The mean nearest-neighbour distance of Al2O3 (R3m) should come to 1.7827 Å, within 0.0010 Å. I searched for the thickness of a film with (11-20) faces that does this, using PBEsol in Quantum ESPRESSO. The calculations can only be done at 6, 7.5, 9.1 and 10.6 Å, so those are the values to pick from.

First I tried 10.6 Å. The result was 1.8104 Å.

The value from the first run was too high, and that run already used an extreme setting. So the search can only go one way. 7.5 Å comes next and gives 1.7969 Å.

That went the right way, but not far enough. Next was 6 Å, further on. It gave 1.7821 Å.

This lies within the tolerance of the target. The search took three runs.